# A crystal with the wanted formation energy among crystals of space group Pmmm that contain germanium

We search 10 crystals of space group Pmmm that contain germanium for one with a formation energy of -0.54 eV/atom, give or take 0.01 eV/atom, running r2SCAN in GPAW 26.7.0 for one candidate at a time. Known beforehand for all candidates, the mean atomic mass is:

| candidate | mean atomic mass (u) |
|---|---|
| Zr2SiGeTe8 | 108.7 |
| Si3GeO8 | 23.7 |
| Ti6Nb2Si7Ge | 46.4 |
| Ge3SnTe4 | 105.9 |
| Ge3SnSe4 | 81.6 |
| Ti3TaSi2Ge2 | 65.7 |
| Ti2SiGe | 49.1 |
| ZrTaSiGe | 93.2 |
| ZrHfSiGe | 92.6 |
| TiTaSiGe | 82.4 |

Within crystals of space group Pmmm that contain germanium, earlier results show that a higher mean atomic mass mostly means a higher formation energy. The search relies on this rule for these crystals only.

1. Si3GeO8 goes first, with a formation energy of -2.53 eV/atom.
2. Below target, so a higher mean atomic mass is next: Ge3SnTe4 (105.9 u) gives -0.05 eV/atom.
3. The linear estimate from the last two results points to a mean atomic mass near 89.7 u. The closest remaining candidate is ZrHfSiGe, at 92.6 u. Result: -0.54 eV/atom.

This crystal is the one the search looks for, so it stops here.